For Zn2CdO3 (Imm2), the thickness of a film with (010) faces is sought that gives a mean nearest-neighbour distance of 2.0034 Å to within 0.0030 Å. Each setting is evaluated with SevenNet-l3i5+D3(BJ) in SevenNet 0.13.0. Calculations are available only at 5, 10, 15 and 20 Å, so the question can be answered only for these settings.

Starting at 15 Å, the calculation returns 1.9949 Å. A second run at 5 Å serves to find the direction, as the first value is too low. This run yields 1.9455 Å.

Since the last step moved away from the target, the search turns to the other side, to 20 Å, which gives 2.0018 Å. This lies within the tolerance, and the search ends.